At which pressure does the change in volume per atom of ZnSO4 (F-43m) reach -6.8 %, within 0.2 %? We answer this with PBE calculations in Quantum ESPRESSO. The settings you can choose from are 1.5, 3, 4.5 and 6 GPa, and nothing in between can be run.

The first run, at 1.5 GPa, gives -2.0 %. With 3 GPa, the next run gives -3.7 %. This is the only direction left, because the first run used the last setting at one end of the range and its value was too high.

From a straight line through the last two points, the target should lie near 5.7 GPa. The closest setting we can use is 6 GPa, and there the result is -6.7 %. This is within the tolerance, so the search ends here.